Searching crystals of space group P3m1 for a given density

I searched 13 crystals of space group P3m1 for a density of 4.47 g/cm³, with a tolerance of 0.07 g/cm³, calculating one candidate at a time with MS2 in GPAW 26.7.0. I started from the mean atomic mass, which is known for all candidates:

| candidate | mean atomic mass (u) |
|---|---|
| Ga3SbAs2 | 80.13 |
| MgCdSe2 | 73.66 |
| In2AsP | 83.88 |
| Ga6SbAs5 | 76.23 |
| In3As2P | 87.55 |
| GaBP2 | 35.62 |
| Al2InAsP2 | 50.94 |
| AlInAsP | 61.92 |
| MgCd2SeS2 | 65.37 |
| Ga3As2P | 65.00 |
| CdHgS2 | 94.28 |
| MgZnSeS | 50.18 |
| Al3As2P | 43.63 |

Earlier results for crystals of space group P3m1 suggest that the density is mostly higher when the mean atomic mass is higher. That guided my choice.

First I calculated GaBP2 and got 3.71 g/cm³. To bring the value up, Al2InAsP2 is chosen for its higher mean atomic mass (50.94 u). Result: 3.71 g/cm³. The value is too low, so MgCd2SeS2 is tried next for its higher mean atomic mass of 65.37 u. It gives 4.26 g/cm³. A linear estimate from the last two results gives a mean atomic mass of roughly 70.88 u, so I went with MgCdSe2 (73.66 u), the closest left, and got 4.47 g/cm³. This is the one, and the search ends here.